## Minimum direct gap of Bi4PClO4 (C2/m) as a function of biaxial strain in the (001) plane

Sought: the biaxial strain in the (001) plane that gives Bi4PClO4 (C2/m) a minimum direct gap of 0.188 eV ± 0.005 eV. Method: PBE. Program: SIESTA. Calculations are available only at -3, -2, -1 and 0 %.

An initial calculation at 0 % gives 0.300 eV. Run 1 was placed at a boundary setting and returned a value above the target. All remaining candidates lie on one side of it. The next run, at -1 %, returned 0.269 eV. A straight line through the last two runs reaches the target at about -3.6 %. The nearest available setting is -3 %, which gives 0.191 eV. The deviation from the target 0.188 eV is within the tolerance, so the search stops here.